## Search over strain along [1-100] under uniaxial stress for the transverse strain of Ru4Si3Ge (R3)

The question is which strain along [1-100] under uniaxial stress brings the transverse strain of Ru4Si3Ge (R3) to −0.318 %, within 0.060 %. It is answered with MACE-MPA-0 in MACE 0.3.16. The data set covers -2.4, -1.2, +1.2 and +2.4 % and no other settings.

Run 1 is at +2.4 %. The result is −0.530 %.

The value so far is too low. Since a crystal that is stretched in one direction usually shrinks across it, the next run uses −1.2 %. It gives 0.299 %.

Drawing a straight line through the last two results puts the target near +1.5 %. The closest setting we can use is +1.2 %. The result is −0.279 %.

This is within the tolerance. The search ends here.

The runs are listed here in the order they were made.

```
strain (%)  transverse strain (%)
2.4                        −0.530
−1.2                        0.299
1.2                        −0.279
```